## The band gap across crystals that contain scandium and a match to the target

I went looking among 10 crystals that contain scandium for one with a band gap of 3.19 eV (tolerance 0.04 eV), running VASP with HLE17 on one candidate after another. Before these calculations I had relaxed the crystal structures with HSE06.

For guidance I used the known mean atomic mass of each candidate, given in this table.

| candidate | structure | mean atomic mass (u) |
|---|---|---|
| ScInAg2S4 | P222_1 | 63 |
| ScBN2 | P3m1 | 21 |
| Sc3Ga5N8 | I-4m2 | 37 |
| Sc2SeC | R3m | 45 |
| ScAgS2 | I-42d | 54 |
| Y2ScCu3O6 | C2/m | 42 |
| ScInAg2S4 | I-4 | 63 |
| YSc2Cu3O6 | C2/m | 39 |
| CuScO2 | R-3m | 35 |
| ScN | zinc blende | 29 |

For crystals that contain scandium, previous results suggest that a higher mean atomic mass tends to mean a smaller band gap, and I picked candidates accordingly.

The first crystal I calculated was ScInAg2S4 (I-4), which gave 2.22 eV.

Too low. Next I took Y2ScCu3O6, whose mean atomic mass is lower (42 u), and got 3.17 eV.

That makes this the crystal I was after, matching 3.19 eV closely enough.